Find the biaxial strain in the (100) plane at which PtW (Pmma) has a density of 21.14 g/cm³, within 0.05 g/cm³. The runs use r2SCAN in GPAW 26.7.0. The search is restricted to -3, -2, -1 and 0 %, since no other settings can be run.

Start at 0 %: the result is 20.53 g/cm³.

With the value too low and given that stretching a crystal usually lowers its density, the search moves to −2 %. Result: 21.13 g/cm³. The result meets the target 21.14 g/cm³ within the tolerance, so no further run is needed.